I want to find the pressure at which Ti3SiC2 (P6_3/mmc) has a lattice parameter c of 17.5672 Å, to within 0.0070 Å. The runs use PET-OMat-S in UPET. The setup allows runs at 0, 1.5, 3 and 6 GPa, with no settings in between or beyond these.

The first run, at 0 GPa, gives 17.7201 Å.

The value so far is too high. Since pressure usually shortens the lattice parameters, the next run moves to 1.5 GPa, which gives 17.6816 Å.

From the last two runs, a linear estimate gives 6.0 GPa. The closest setting available is 6 GPa, and it gives 17.5708 Å.

The result is within the tolerance, so no further runs are needed. The search took three runs in total.